Runs at different values of the pressure were performed with MS2 in GPAW 26.7.0 in order to bring the lattice parameter a of Ge4TeSe3 (R3m) to 7.71 Å, within 0.01 Å. The settings accessible to the calculations are restricted to 0, 2, 4 and 8 GPa.

A first run at 4 GPa gives 7.83 Å. Because pressure usually shortens the lattice parameters, and the current value is too high, the search was moved to 8 GPa. There, 7.72 Å was obtained. The result therefore agrees with the target of 7.71 Å within the tolerance, so no further runs were made. In total, two runs were required.